The share of Al replaced by Ga at which the density of Al2AsP (R3m) equals 3.729 g/cm³ within 0.080 g/cm³ is sought. Calculations are carried out with PBE in VASP 6.6.1. Runs are possible at the following settings only: 0, 25, 50, 75 and 100 %.

The initial setting is 100 %, for which the calculation gives 4.575 g/cm³. Because the first run was placed at the end of the available range and its value was too high, the search is restricted to the settings on one side. The next run uses 50 %, and 3.784 g/cm³ is obtained. The target is thereby met within the tolerance, so no further runs are made.